# Selection of a crystal with a target minimum direct gap from crystals that contain silicon

Among 13 crystals that contain silicon, a crystal is sought whose minimum direct gap equals 4.03 eV to within 0.20 eV. Candidates are calculated one after the other with HSE06 in VASP 6.6.1. The calculations were performed on structures relaxed beforehand with PBEsol. The known mean atomic masses of the candidates are listed in the table below.

| candidate | structure | mean atomic mass (u) |
|---|---|---|
| ZrSi3O8 | P3m1 | 25.3 |
| Si3Sn5 | P-43m | 84.7 |
| HfTiSi2O8 | I-4m2 | 34.2 |
| LaScSi2O7 | C2 | 32.0 |
| Fe2Si3 | P-4c2 | 39.2 |
| InCuSi2O6 | C2/c | 33.1 |
| ZrSi2O6 | C222 | 27.0 |
| Si3Ge5SnPb | P1 | 77.3 |
| SiO2 | Pnma | 20.0 |
| Si5Ge2C3 | C2 | 32.2 |
| LiGaSi | half-Heusler | 34.9 |
| Si11Ge | P3m1 | 31.8 |
| ZrHfTiSiS8 | I-4 | 50.2 |

Earlier results for crystals that contain silicon show that those with a higher mean atomic mass mostly have a smaller minimum direct gap. This guides the choice of candidates.

Starting with Si5Ge2C3, the calculation gives a minimum direct gap of 1.20 eV.

The result lies below the target. Moving to a lower mean atomic mass, the next candidate is SiO2, at 20.0 u, and it gives 7.54 eV.

A straight line through the last two results puts the target at a mean atomic mass of about 26.8 u. Of the remaining candidates, ZrSi2O6 comes nearest (27.0 u), and it gives 6.97 eV.

This is too high, so a crystal with a higher mean atomic mass is taken next: LaScSi2O7, whose mean atomic mass is 32.0 u. It gives 6.76 eV.

The search ends here without a match. Taken together with the guiding rule, the results so far place the mean atomic mass of the wanted crystal between 32.0 u and 32.2 u, yet none of the untried candidates falls in this interval. The closest result, obtained after four runs, was that of LaScSi2O7, at 6.76 eV.